Target: minimum direct gap equal to 4.26 eV within 0.08 eV, among 12 crystals that contain hafnium. Method r2SCAN, code GPAW 26.7.0, one candidate per run. The input structures are PBEsol-relaxed. For guidance, the known mean atomic mass of every candidate is listed below.

| candidate | structure | mean atomic mass (u) |
|---|---|---|
| HfSiO4 | I4_1/amd | 45 |
| ZrHf3O8 | C222 | 63 |
| Ba2SrHf3O9 | Cmmm | 69 |
| Ba2HfTiO6 | P4/mmm | 60 |
| Hf2SnO6 | P-3m1 | 64 |
| HfSnPb2O6 | Amm2 | 81 |
| HfTiPb2O6 | Imm2 | 74 |
| HfTiO4 | P2_1/m | 48 |
| Sr2HfTiO6 | I4/m | 50 |
| Sr2ZrHfO6 | P4/m | 54 |
| HfTiPb2O6 | I4/m | 74 |
| HfO2 | P2_1/c | 70 |

For crystals that contain hafnium, previous results show a trend: higher mean atomic mass, mostly smaller minimum direct gap. The choice of candidates follows it. Starting with HfSnPb2O6, the minimum direct gap comes out as 2.81 eV. Too low. Moving to a lower mean atomic mass, I ran Hf2SnO6 (mean atomic mass 64 u) and got 3.71 eV. Fitting a line through the last two results gives a mean atomic mass of roughly 54 u. Of the remaining crystals, Sr2ZrHfO6 comes closest with 54 u, and gives 4.22 eV. That is close enough to 4.26 eV to be within the tolerance, so this crystal is the one sought.